# A search among crystals of three elements for a chosen minimum direct gap

This search aimed to find, among 10 crystals of three elements, one whose minimum direct gap came within 0.100 eV of 2.590 eV. Each candidate was calculated in turn with r2SCAN0 using VASP. The structures used here had previously been relaxed with rev-vdW-DF2. The table below gives the mean atomic mass of every candidate, which was known beforehand.

| candidate | structure | mean atomic mass (u) |
|---|---|---|
| Pb2SeS | Pmn2_1 | 131 |
| Ga2NCl | P-6m2 | 47 |
| CdSn3O4 | Cm | 67 |
| Sn3PbO4 | Cm | 78 |
| MnPSe3 | C2/m | 65 |
| AlBN2 | Amm2 | 16 |
| GeSn3O4 | Cm | 62 |
| MnPO3 | C2/m | 27 |
| MnPS3 | C2/m | 36 |
| Ge2SeS | Pmn2_1 | 64 |

In selecting candidates, I relied on the trend found earlier for crystals of three elements: those with a higher mean atomic mass mostly showed a smaller minimum direct gap. Starting with GeSn3O4, the minimum direct gap was found to be 3.502 eV. This was too high, so a crystal with a higher mean atomic mass was tried next: CdSn3O4, with a mean atomic mass of 67 u. It gave 2.389 eV. The value fell short of the target, and Ge2SeS, whose mean atomic mass of 64 u was lower, was calculated next. It gave 2.602 eV. This crystal therefore matched the target of 2.590 eV, and the search was complete after three runs.